The task is to find the pressure for which the density of Mg3ZnO4 (P4/mmm) equals 4.37 g/cm³, allowing 0.03 g/cm³. Runs are done with PET-OMat-S in UPET. Calculations are limited to the settings 0, 5, 10 and 20 GPa.

At 0 GPa the result is 4.29 g/cm³.

10 GPa next, because the value is too low and pressure raises the density. Result: 4.54 g/cm³.

From a linear estimate the target lies at about 3.2 GPa. The run at 5 GPa, as near as is available, gives 4.42 g/cm³.

The target of 4.37 g/cm³ lies between the results of the neighbouring settings 0 GPa and 5 GPa. Both fall outside tolerance, so the search stops here. 5 GPa is the nearer, at 4.42 g/cm³. A straight line between them meets the target at roughly 3.1 GPa.